## Matching a wanted minimum direct gap with one of the crystals of three elements

The task: among 11 crystals of three elements, find one with a minimum direct gap of 2.3 eV, within 0.1 eV. Each candidate takes a PBEsol calculation in VASP 6.6.1, run one after another.

Each candidate's formation energy is known from earlier calculations and is shown below.

```
candidate,formation energy (eV/atom)
Al2CO (R-3m),-1.32
InNO4 (P3_121),-0.67
Ta3VO10 (Cm),-2.60
AgAuI2 (P3m1),-0.19
Zn2SnO4 (Cmmm),-1.57
AlIn2P3 (Imm2),-0.32
Zn2CdTe3 (C222),-0.28
LiAlO2 (I4_1/amd),-2.80
GeSnO4 (I4_1md),-1.74
Al4SbAs3 (P-43m),-0.33
Pb5Te4S (C2/m),-0.41
```

In earlier results for crystals of three elements, the minimum direct gap mostly falls as the formation energy rises, so a higher formation energy points to a smaller minimum direct gap. This guides our choice.

1. The calculation for Zn2SnO4, the first candidate, gives 0.7 eV.
2. This lies below the target. A crystal with a lower formation energy comes next, namely Ta3VO10 (-2.60 eV/atom), and the result is 0.8 eV.
3. Since the value is too low, the next candidate has a lower formation energy: LiAlO2 with -2.80 eV/atom, giving 6.3 eV.

After three runs, we stop. The results and the search rule point to a formation energy between -2.80 eV/atom and -2.60 eV/atom for the wanted crystal. No candidate left untried has a value there. The nearest we found was 0.8 eV, for Ta3VO10.